Search among crystals of space group P4/mmm for a set elastic constant C33

Search among 11 crystals of space group P4/mmm for an elastic constant C33 of 304.8 GPa, tolerance 10.0 GPa. Method: PBE in Quantum ESPRESSO, one candidate per run. Earlier runs already give the volume per atom for all candidates. See the table.

```
candidate   volume per atom (Å³)
BaSrTeO                   32.026
AgAu                      17.820
Al2PtRh                   14.139
ScGaN2                    10.782
NaLiSc2Se4                21.139
Al2NiRh                   12.871
ZrHfN2                    11.916
SrHf2PbO6                 14.367
CsPbIF2                   33.555
MnAl                      13.273
NaLaPI                    30.448
```

For crystals of space group P4/mmm, earlier results show a trend: those with a larger volume per atom mostly have a lower elastic constant C33. The search uses this.

First candidate: CsPbIF2. Its elastic constant C33 is 39.5 GPa.

Below target. Next candidate: AgAu, whose volume per atom is smaller at 17.820 Å³. Result: 139.2 GPa.

The result is below target. We move to a smaller volume per atom and pick ScGaN2 (10.782 Å³). Result: 295.3 GPa.

This is the crystal in question, and the search is done.